The task is to find, among 15 crystals that contain sodium, a crystal whose density is 4.8 g/cm³ within 0.3 g/cm³. Each candidate is calculated in turn with PET-MAD-S 1.6, using UPET. Each candidate's mean atomic mass is available in advance, and the values are set out below.

```
candidate            mean atomic mass (u)
NaLi2F3 (I4/mmm)                     15.6
NaLiSi4N6 (Cm)                       18.9
Na3AsSe3 (P2_13)                     54.4
NaS (P-62m)                          27.5
Na2LiAs3S6 (P2/m)                    39.2
NaNbO2 (P6_3/mmc)                    37.0
NaLuRhSb (P-42m)                    105.7
Na6BrClO2 (Fm-3m)                    28.5
K3NaAu8 (P3m1)                      143.0
NaCd3 (Cu3Au type)                   90.1
Na2WSe4 (spinel)                     78.0
Na4BrF3 (Pm-3m)                      28.6
Na2AlInCl6 (P4/mmm)                  40.0
RbNaBeF4 (P6_3)                      27.6
Na2O (Pn-3m)                         20.7
```

Earlier results for crystals that contain sodium show that those with a higher mean atomic mass mostly have a higher density. We use this to guide the choice.

The first candidate is K3NaAu8, whose density comes out at 10.7 g/cm³.

To bring the value down, we move to Na2AlInCl6, whose mean atomic mass of 40.0 u is lower. Its result is 2.4 g/cm³.

Drawing a straight line through the two most recent results, we expect the target near a mean atomic mass of 69.8 u. The closest remaining candidate is Na2WSe4, at 78.0 u, which yields 4.7 g/cm³.

With this result we have found the crystal sought, and the search ends.